Share of Hf replaced by Ge and the transverse speed of sound of Hf3N2O3 (Cmcm)

At which share of Hf replaced by Ge does the transverse speed of sound of Hf3N2O3 (Cmcm) reach 2.948 km/s, within 0.020 km/s? Calculations with MACE-MPA-0+D3(BJ) in MACE answer this. The calculations can be done at 33.3, 50, 83.3 and 100 % only.

We start at 83.3 %. The result is 3.317 km/s. This lies above the target. To learn which way to go, a second run follows at 100 %. It yields 3.903 km/s. The direction was wrong. A run at 33.3 %, on the other side, gives 2.903 km/s. The target falls between the values at 33.3 % and 83.3 %. A run at 50 %, in between, gives 2.959 km/s. This is close enough to the target of 2.948 km/s. The search stops here.